At what biaxial strain in the (0001) plane would the volume per atom of CdFe3Sn (R3m) reach 16.294 Å³, within 0.040 Å³? Calculations with PBE in VASP 6.6.1 were used to find out. Only a fixed set of settings was available for the simulations: -1.5, -0.75, 0, +0.75 and +1.5 %.

The initial run was made at +1.5 % and gave 16.490 Å³. The value so far was too high. Since stretching a crystal usually gives it more volume, the next run used +0.75 %, which gave 16.305 Å³. This matched 16.294 Å³ closely enough, and the search was complete.